Finding the pressure that gives Ti (hcp) the wanted c-axis Drude plasma energy

This memo tracks a search on Ti (hcp). The pressure is varied until the c-axis Drude plasma energy is 4.091 eV within 0.007 eV. All runs use PBEsol in VASP 6.6.1. Runs are possible at 0, 1.5, 3 and 4.5 GPa only.

At 0 GPa, the first calculation gives 4.023 eV. Too low on the first run, which used an end setting. The remaining settings all lie on one side. Next: 1.5 GPa. Result: 4.086 eV. That meets the target of 4.091 eV within the tolerance. No further runs are needed.